This experiment determines, with PBEsol in the unnamed code, the strain along [110] under uniaxial stress at which Rb2SnCl6 (Fm-3m) has a density within 0.005 g/cm³ of 3.193 g/cm³. The available settings are limited to -3, -1.5, 0, +1.5 and +3 %, and each run uses one of these.

Starting at 0 %, the calculation yields 3.236 g/cm³. At this stage the result is too high, and stretching a crystal usually lowers its density. Setting +3 % is therefore run next. It gives 3.191 g/cm³. The value is within the tolerance, which ends the search after two runs. Exactly 3.193 g/cm³ would, by interpolation, correspond to about +2.87 %.